In this example we ask at which biaxial strain in the (0001) plane the volume per atom of MnGa3Co3Pb (R3) reaches 14.046 Å³, within 0.020 Å³. We answer the question with calculations using PBEsol in GPAW. It should be kept in mind that runs are possible at -2, -1, 0, +1 and +2 % and at no other settings.

The first run, at -2 %, gives 13.621 Å³. The current value is too low. From physics we expect the following: stretching a crystal usually gives it more volume. Following this, we continue with -1 % and obtain 13.744 Å³. A linear estimate from the last two runs places the target near +1.5 %. The closest setting we can use is +1 %, and there the result is 13.962 Å³. If we draw a straight line through the last two runs, it meets the target at roughly +1.8 %. We therefore take the nearest available setting, +2 %, and obtain 14.033 Å³. With this result the target is met within the tolerance. In total the search required four runs.

The table below lists all the runs described above, in the order in which they were carried out.

```
strain (%),volume per atom (Å³)
-2,13.621
-1,13.744
1,13.962
2,14.033
```